### The maximum zone-centre vibration frequency of Ba3BiN (Pm-3m) as a function of the share of Ba replaced by Ca

To determine the share of Ba replaced by Ca at which Ba3BiN (Pm-3m) attains a maximum zone-centre vibration frequency of 218.6 cm⁻¹, within 20.0 cm⁻¹, a series of PBEsol calculations was carried out in VASP. Only the settings 0, 33.3, 66.7 and 100 % can be examined, as the runs are restricted to these values.

A first run at 100 % produces 301.4 cm⁻¹. With the first run placed at one end of the range of settings and its result too high, the remaining candidates all lay on one side, and the following run, at 33.3 %, gave 181.7 cm⁻¹. Drawing a straight line through the last two points suggests a setting of about 54 %. The calculation at 66.7 %, the nearest possible value, gives 282.8 cm⁻¹. The search ended without a suitable setting. The target of 218.6 cm⁻¹ lies between the results for the neighbouring settings 33.3 % and 66.7 %, but neither comes within the tolerance. The closer of the two is 33.3 %, with 181.7 cm⁻¹, and a straight line between the two results reaches the target at about 45 %.